At which strain along [0001] under uniaxial stress does the volume per atom of HfN (NiAs type) reach 11.568 Å³, within 0.010 Å³? Calculations with PET-MAD-S 1.6 in UPET 0.3.1 answer this. Sampling is restricted to -1.6, -0.8, 0, +0.8 and +1.6 %, with nothing in between.

With 0 % as the starting point, the value is 11.503 Å³. It is known that stretching a crystal usually gives it more volume. With the current value too low, that points to +1.6 %, and the run there gives 11.636 Å³.

Drawing a straight line through the last two points puts the target near +0.78 %, so +0.8 % comes next and gives 11.570 Å³. That meets the target of 11.568 Å³: +0.8 %, with 11.570 Å³, after three runs.